Using PW91 in VASP 6.6.1, we look for the biaxial strain in the (0001) plane at which the net spin moment per atom of Fe5Si3 (P6_3/mcm) equals 0.93 μB to within 0.01 μB. Structural relaxation was done beforehand with PBE. For this question the available settings are -2, -1, 0, +1 and +2 %. Intermediate values cannot be run.

The first run, at 0 %, gives 0.90 μB. The value is below the target. With only one point we cannot tell the direction, so we try +2 % next and get 0.96 μB. A straight line through the last two runs reaches the target at about +1.0 %. The nearest available setting is +1 %, which gives 0.93 μB. That is close enough to the target of 0.93 μB, and the search stops after three runs.